We searched among 12 films that contain silicon for one with an ionisation energy of 6.44 eV, within 0.10 eV, calculating the ionisation energy of one candidate at a time with PBE in GPAW.

Earlier calculations had given the mean nearest-neighbour distance for every candidate. These values are collected in the following table.

| candidate | crystal structure | film | mean nearest-neighbour distance (Å) |
|---|---|---|---|
| Si3Ge2C(100) | I-4m2 | 3.6 Å | 2.1002 |
| BaAl2Si2(010) | Pnma | 8.5 Å | 2.6365 |
| Si2GeC(010) | Cm | 8.6 Å | 2.0053 |
| ZrSiC2(10-10) | P6_3mc | 5.9 Å | 1.9516 |
| Si5SnC6(10-10) | P31m | 14.3 Å | 1.8823 |
| SiGeO4(001) | P2_1 | 14.3 Å | 1.6668 |
| CuSi2P3(11-20) | P3m1 | 3.7 Å | 2.1923 |
| HfSiO4(010) | Cmmm | 13.1 Å | 1.8674 |
| SiSe2(110) | I-42d | 6.0 Å | 2.2084 |
| SiSn2C(11-20) | P3m1 | 7.8 Å | 2.2686 |
| K2Si2Pb2O7(10-10) | P-3 | 5.0 Å | 1.8819 |
| ZnSiAsP(11-20) | – | 8 Å, As at the surface | 2.3213 |

The choice was guided by earlier results for films that contain silicon: among them, a larger mean nearest-neighbour distance mostly came with a lower ionisation energy. The first candidate was K2Si2Pb2O7(10-10), whose ionisation energy came out as 4.77 eV. Since the value was below the target, the search moved to a smaller mean nearest-neighbour distance with SiGeO4(001), at 1.6668 Å, which gave 8.07 eV. The linear estimate from the last two runs was a mean nearest-neighbour distance of about 1.7730 Å. Among the crystals left, HfSiO4(010), at 1.8674 Å, was nearest, and its calculation gave 7.16 eV. The search was closed after three runs. Based on what had been computed and on the rule that steered the choice of candidates, a mean nearest-neighbour distance between 1.8674 Å and 1.8819 Å was expected for the wanted crystal. No untried candidate fell between those bounds. The result nearest to the goal was 7.16 eV, obtained for HfSiO4(010).